Using PBE in VASP, we calculate the elastic constant C11 of 12 crystals of two elements in sequence until one reaches 84.08 GPa within 10.00 GPa. The candidates and their volume per atom, as obtained in earlier calculations, are:

```
candidate	structure	volume per atom (Å³)
ZnPt3	Cu3Au type	15.157
Si3Sn	R3m	23.975
AuBi2	fluorite	29.576
HfH2	I4/mmm	8.702
Ni4N	Pm-3m	10.380
NiCu2	fluorite	13.810
MgTe	zinc blende	34.454
K3As	P6_3/mmc	38.658
RuGe	CsCl type	13.995
PtBi2	I4/mmm	25.720
TiO2	fluorite	9.420
NiMo3	Cu3Au type	14.531
```

For crystals of two elements, a lower elastic constant C11 has mostly been found together with a larger volume per atom, and the selection relies on this.

The first candidate is RuGe, with an elastic constant C11 of 391.46 GPa. This is too high, so a crystal with a larger volume per atom follows: MgTe, with 34.454 Å³. It gives 44.37 GPa. From a straight line through the latest two points, the target corresponds to a volume per atom of about 32.113 Å³. We calculate AuBi2 (29.576 Å³), the closest match, and obtain 85.96 GPa. With the target of 84.08 GPa met, this crystal is the one sought, found after three runs.